**Searching crystals that contain tellurium for a chosen net spin moment per atom**

Here the target is a net spin moment per atom of 0.29 μB, within 0.06 μB. There are 12 crystals that contain tellurium to choose from. We work through them one at a time with r2SCAN in VASP. Below is the mean nearest-neighbour distance for each candidate. These values come from earlier calculations.

```
candidate    structure  mean nearest-neighbour distance (Å)
LaCrTeO6         P-31m                               2.0105
Fe2TeS6       P4_2/mnm                               2.2780
Cr2SbTe          P-6m2                               2.8049
Fe2TeSe6      P4_2/mnm                               2.4349
Ni3TeO6             R3                               1.9680
VTe2              Pa-3                               2.8166
MnCdTe2          P-3m1                               2.9671
MnPbTeS            R3m                               2.8303
Mn4Hg2TeSe5       P3m1                               2.6030
MnCu2GeTe4       I-42m                               2.5970
LaCrTeO6         P-31c                               1.9934
FeTe         NiAs type                               2.6574
```

In crystals that contain tellurium, mean nearest-neighbour distance and net spin moment per atom mostly move together. Those with a larger mean nearest-neighbour distance tend to have a larger net spin moment per atom. We choose with this in mind.

First up is Fe2TeS6, with a result of 0.67 μB. Too high. The next candidate should have a smaller mean nearest-neighbour distance. We take LaCrTeO6 (P-31m) (2.0105 Å), which gives 0.26 μB. The search ends here. This crystal is the one.